The task is to find, among 8 crystals that contain lanthanum, a crystal whose formation energy is −0.96 eV/atom, to within 0.09 eV/atom. Each candidate is calculated in turn with PBE in Quantum ESPRESSO.

The following table shows the volume per atom of the candidates, as found in earlier calculations.

| candidate | volume per atom (Å³) |
|---|---|
| LaAg3Si2 (P6/mmm) | 20.0 |
| LaFe2Si2 (I4/mmm) | 16.3 |
| La2Be3As4 (P-6m2) | 24.5 |
| Sr2LaRuO6 (R-3) | 15.1 |
| LaYNi2S6 (P4/mmm) | 18.4 |
| La2TiZnO6 (R-3) | 12.6 |
| LaMg3 (Fm-3m) | 26.5 |
| Cs2LaAgCl6 (Fm-3m) | 34.2 |

In earlier results for crystals that contain lanthanum, the volume per atom and the formation energy have mostly risen together, so that a larger volume per atom usually means a higher formation energy. We follow this pattern when choosing the next candidate.

1. First we calculate LaAg3Si2 and obtain −0.13 eV/atom.
2. This is above the target. A smaller volume per atom should help. Sr2LaRuO6 has a volume per atom of 15.1 Å³, and its result is −2.37 eV/atom.
3. A linear estimate from the two most recent results suggests a volume per atom of roughly 18.2 Å³. The closest candidate left is LaYNi2S6, at 18.4 Å³, which yields −0.94 eV/atom.

With this result the search ends: this crystal is the one that was looked for.